# Reaching a chosen lattice parameter a in Al2InBSb4 (Pmm2) by adjusting share of Sb replaced by P

For Al2InBSb4 (Pmm2), we search for the share of Sb replaced by P that yields a lattice parameter a of 3.9477 Å, allowing a deviation of 0.0200 Å. Each trial is a calculation with PBEsol in VASP 6.6.1. A run is possible at each of 0, 25, 50, 75 and 100 %, and these are the only settings we can use.

At 25 %, the initial run gives a value of 4.0807 Å. So far the value is above the target. To learn which way to go, we make a second run at 50 %, and it returns 3.9420 Å. That is within the tolerance around the target of 3.9477 Å, which brings the search to an end. The runs, interpolated, put the setting for exactly 3.9477 Å at approximately 49.0 %.